### Searching among crystals that contain tin for a given band gap

The question is which of 12 crystals that contain tin has a band gap of 0.8 eV to within 0.1 eV. The band gap is obtained candidate by candidate from HSE06@PBE calculations in GPAW 26.7.0. The crystal structures had been relaxed beforehand with a different method, PBE+D3(BJ). The table below gives the mean atomic mass of each candidate, which is already known.

| candidate | mean atomic mass (u) |
|---|---|
| ZrSn2S6 (C2/m) | 57.9 |
| W3SnSeS7 (P3m1) | 81.1 |
| Sn5Se7S3 (Cm) | 82.8 |
| HgSnSe2 (Cm) | 119.3 |
| ZrSn4S10 (P-3m1) | 59.1 |
| SnS2 (I-42d) | 60.9 |
| HfSn4Se2S8 (P3m1) | 71.2 |
| MgSnS2 (I4mm) | 51.8 |
| MgSnO3 (P4mm) | 38.2 |
| HfSnS4 (P3m1) | 70.9 |
| ZnSnS3 (R3c) | 56.1 |
| ZnSnS2 (Cm) | 62.1 |

To decide which candidate to try, we rely on earlier results for crystals that contain tin, in which those with a higher mean atomic mass mostly have a smaller band gap. Beginning with MgSnS2, we find a band gap of 1.7 eV. Since the result is above the target, we turn to a crystal with a higher mean atomic mass, namely W3SnSeS7 (81.1 u). It gives 0.5 eV. A linear estimate based on the last two results gives a mean atomic mass of about 73.8 u, and HfSn4Se2S8, with 71.2 u, is closest among the remaining candidates. Its result is 1.4 eV. After three runs, the search stops without finding the crystal it was meant to find. The rule behind the search and the values obtained so far place the wanted mean atomic mass between 71.2 u and 81.1 u, but no remaining candidate has a mean atomic mass in that range. Of the crystals computed, W3SnSeS7 came closest, with 0.5 eV.